Our question is which of 14 films that contain silicon has an electron affinity equal to 5.1 eV, within a tolerance of 0.1 eV. We answer it by calculating one candidate at a time, with r2SCAN in VASP. For each candidate, the band gap is known from earlier calculations and is shown below.

```
candidate       crystal structure              film  band gap (eV)
GaSiO3(11-20)               P-31m             7.0 Å          3.825
Rb2SiF6(110)                Fm-3m             6.1 Å          7.662
Si2Ge(010)                   Imm2  11.7 Å, H-capped          1.183
Si3As3N(0001)              P6_3/m             5.7 Å          1.191
Cu2SiSeS2(010)               Imm2            11.0 Å          0.632
Si2N2O(110)                Cmc2_1             4.7 Å          3.956
MgSiO3(0001)                  R-3            18.3 Å          4.590
CdSiSbN(11-20)               P3m1             5.9 Å          0.977
SiN2(110)                    Pa-3             4.7 Å          0.243
TiSiO4(100)                  C2/m             4.4 Å          1.925
Y2Si2O7(010)               P2_1/c            16.2 Å          4.815
SiO2(001)                    C2/c            13.7 Å          2.650
ThSiO4(110)              I4_1/amd             7.6 Å          4.637
MgSiAs2(110)                I-42d            10.5 Å          1.165
```

Among films that contain silicon, a larger band gap has mostly gone together with a smaller electron affinity in earlier results. This helps us decide which candidate to try next.

For the first run we choose TiSiO4(100), and obtain 4.3 eV. This is too low, so we next choose a crystal with a smaller band gap: Cu2SiSeS2(010), whose band gap is 0.632 eV. It gives 4.0 eV. The value for Cu2SiSeS2(010) lies further from the target than before, so the band gap cannot be the only consideration. We nevertheless continue with the search. We are below the target, so we look for a smaller band gap. The choice falls on SiN2(110), with 0.243 eV, which gives 5.1 eV. This is the crystal we were looking for, and the search ends here after three runs.